Calculations with the unnamed plane-wave code at the PBE level are employed to determine the biaxial strain in the (0001) plane at which the in-plane stress of Mn2HgIr4Ge (R-3m) equals 9.3 GPa within 1.0 GPa. Calculations are available only at -3, -1.5, +1.5 and +3 %, so the answer has to be drawn from these settings.

A calculation at −1.5 % provides the starting value of −5.7 GPa. The result so far was too low, and since more stretching needs more tensile stress, the next run used +3 %, which gave 10.0 GPa. This value is within the tolerance of the target, so no further runs were needed, and the search was complete after two runs. Between the calculated settings, exactly 9.3 GPa would correspond to roughly +2.80 %.